We seek the strain along [001] under uniaxial stress at which the volume per atom of Ba3ZrTi2O9 (Pmm2) comes to 13.49 Å³, within 0.01 Å³. Each run is a calculation with PBEsol in VASP. Only the settings -1, 0, +1 and +2 % can be computed.

The search starts at 0 %, where the value is 13.41 Å³. The current value is too low. Since stretching a crystal usually gives it more volume, the setting should move accordingly. The next run uses +1 %. Its value is 13.49 Å³. The tolerance is satisfied. The search therefore ends.